This search asks at which biaxial strain in the (0001) plane the minimum direct gap of GaAlN2 (P3m1) reaches 4.112 eV, within 0.010 eV. G0W0@PBE calculations in VASP answer it. The calculations start from structures already relaxed with PBEsol. A run is possible at 0, +0.8, +1.6 and +2.4 %, and at no setting in between or beyond.

Starting at 0 %, the calculation gives 4.157 eV.

A value that is too high at the outermost setting leaves only one direction open. The search therefore tries +1.6 % next and obtains 4.045 eV.

From a linear estimate through the last two points, the target lies near +0.64 %. We take +0.8 %, the nearest setting, and get 4.107 eV.

That matches the target of 4.112 eV within the tolerance, and the search ends after three runs.